Target: a strain normal to the plane of -1.3 % for TaNbN2 (Imm2), within 0.1 %. Variable: biaxial strain in the (001) plane. Method: PBEsol in GPAW. The set of possible settings is fixed. It consists of -3, -1.5, +1.5 and +3 %.

The first run is at +1.5 %. It gives -0.7 %. Because a crystal that is stretched in a plane usually gets thinner across it and the current value is too high, the next setting to try is +3 %. This yields -1.3 %. The result is close enough to the target -1.3 %. No further run is needed.